The aim of this numerical experiment is to find the share of Ti replaced by Sc at which the lattice parameter a of TiN (rock salt) reaches 4.2103 Å, within 0.0010 Å, using PET-OMAD-S calculations in UPET. Only the settings 0, 3.7, 6.25 and 12.5 % are admissible in the runs, which means that the search proceeds over these values alone.

A first calculation at 0 % gives a value of 4.2028 Å. With the first run placed at the outermost setting and its result below the target, every remaining candidate lies on one side. The next step is 6.25 %, and it gives 4.2161 Å. Drawing a straight line through the two most recent results, we estimate that the target is reached near 3.5 %. We therefore run at 3.7 %, the closest available setting, and obtain 4.2106 Å. With this value inside the tolerance, the search is complete after three runs.